Search over share of Al replaced by In for Al3BSb2As2 (Amm2). Goal: lattice parameter c = 11.6163 Å within 0.0300 Å. Runs: PBEsol, VASP. Runs are available only at 0, 33.3, 66.7 and 100 %.

The first calculation, at 66.7 %, gives 11.9654 Å. Too high. One run does not show the direction, so a second run at 0 %: 11.4963 Å. The results at 0 % and 66.7 % enclose the target, so 33.3 % is next. Result: 11.6140 Å. This is within the tolerance around the target of 11.6163 Å, so the search ends here after three runs. By interpolation, 11.6163 Å falls at roughly 33.5 %.